The question is at which pressure the maximum zone-centre phonon frequency without LO shift of Bi2SeO2 (I4/mmm) reaches 421.91 cm⁻¹, within 2.00 cm⁻¹. I answer it with PBE calculations in VASP 6.6.1. Runs are available only at 0, 1.5, 3 and 4.5 GPa.

Starting point: 1.5 GPa, with a result of 426.03 cm⁻¹. Too high. A single run gives no direction, so I added a run at 0 GPa and got 416.75 cm⁻¹. I found no setting that works. 0 GPa and 1.5 GPa are adjacent settings whose results bracket 421.91 cm⁻¹, yet both miss it by more than the tolerance. The nearer one is 1.5 GPa, at 426.03 cm⁻¹. Linear interpolation puts the target at roughly 0.8 GPa.